At what thickness of a film with (110) faces does BP (zinc blende) arrive at an ionisation energy of 5.63 eV, give or take 0.01 eV? The search below answers this with LDA calculations in CP2K 2026.2. Runs are available at 6.4, 9.6, 12.8 and 16 Å and at no other settings.

The search begins at 9.6 Å, where the result is 5.70 eV. Since the value is too high and the direction is not yet known, a second run is made at 12.8 Å. It yields 5.66 eV.

That moved in the right direction without quite getting there, and a run further on at 16 Å gives 5.64 eV. With that, the target of 5.63 eV is met within the tolerance, and three runs turned out to be enough.